At which biaxial strain in the (001) plane does Al2CuRh (P4/mmm) attain a strain normal to the plane of -2.598 %, within 0.300 %? The question was addressed by a series of PBE calculations in CP2K. Only the settings -2, -1, +1 and +2 % can be used for the runs.

At +1 %, the first calculation yielded -1.375 %. As the result is too high and a crystal that is stretched in a plane usually gets thinner across it, the search was moved accordingly. With +2 %, -2.650 % was obtained. The target of -2.598 % is thereby met within the tolerance, and the search was stopped.